The target is a density of 5.696 g/cm³, with a tolerance of 0.070 g/cm³, and the candidates are 12 crystals of space group Cm. Their density is calculated one by one with PET-OMat-S+D3(BJ) in UPET 0.3.1. The known values of the mean atomic mass for the candidates are collected in the following table.

| candidate | mean atomic mass (u) |
|---|---|
| Ga3TlGe4Te4 | 101 |
| Bi2I5Br | 142 |
| Al4In8SbAsP10 | 64 |
| Ti2Sn3Se5S5 | 67 |
| Sb4Te3Se2S | 106 |
| W4Te3Se5 | 126 |
| Cu4I3Cl | 84 |
| Ga4In2Se3S3 | 70 |
| Al2In2BAs5 | 67 |
| LaSc5GaN7 | 38 |
| ZnInCuSe3 | 80 |
| TiSn3SeS7 | 59 |

Earlier results for crystals of space group Cm indicate that a higher mean atomic mass mostly goes together with a higher density. The choice of candidates was based on this.

As a starting point, TiSn3SeS7 is calculated, giving a density of 4.454 g/cm³. As this is below the target, the next candidate is ZnInCuSe3, whose mean atomic mass of 80 u is higher. Its calculation yields 5.597 g/cm³. A linear estimate from the two most recent results places the target near a mean atomic mass of 82 u. Among the crystals left, Cu4I3Cl, with 84 u, is closest and yields 5.681 g/cm³. This value meets the target within the tolerance, so this crystal is the one being looked for.